The question addressed is at which biaxial strain in the (0001) plane the density of AlNi (R-3m) reaches 5.501 g/cm³, within 0.010 g/cm³. This is answered by MEAM calculations in LAMMPS 22 Jul 2025. The runs are limited to 0, +1.5, +3 and +4.5 %, and no other settings can be calculated.

A first run was made at 0 %, giving 5.536 g/cm³.
The value obtained so far is too high. Since stretching a crystal usually lowers its density, the next run is made with +1.5 %, which gives 5.473 g/cm³.
With +1.5 %, the closest result of 5.473 g/cm³ is obtained, but it is not within the tolerance. The target of 5.501 g/cm³ is enclosed by the results for the neighbouring settings 0 % and +1.5 %. If a straight line is drawn between these two results, the target is reached at about +0.8 %.